# Finding the biaxial strain in the (0001) plane that gives ScAuO2 (P6_3/mmc) a wanted strain normal to the plane

At which biaxial strain in the (0001) plane does ScAuO2 (P6_3/mmc) have a strain normal to the plane of -0.617 %, within 0.060 %? We answer this question with PET-OMat-S calculations in UPET 0.3.1. For this question, the available settings are -1, -0.5, +0.5 and +1 %, and we cannot compute any values in between.

The first run, at -0.5 %, gives 0.307 %. The current value is too high, and a crystal that is stretched in a plane usually gets thinner across it. The next setting is therefore +0.5 %. It returns -0.305 %. Drawing a straight line through the last two results, we place the target at about +1.01 %. At +1 %, the nearest setting we can use, the result is -0.615 %. Since the value is within the tolerance, the search ends.